At which strain along [1-100] under uniaxial stress does the transverse strain of SiC (P3m1) come to -0.174 %, within 0.020 %? Calculations with r2SCAN in VASP answer this. Runs are available only at the following settings: -2, -1, +1 and +2 %.

The search starts at +1 %, which gives -0.130 %. The current value is too high. Since a crystal that is stretched in one direction usually shrinks across it, the next run uses +2 %. It gives -0.254 %. The results for the adjacent settings +1 % and +2 % enclose -0.174 %, yet each lies outside the tolerance. The closest result belongs to +1 % and amounts to -0.130 %. Joining the two results by a straight line gives an estimate of about +1.4 % for the target.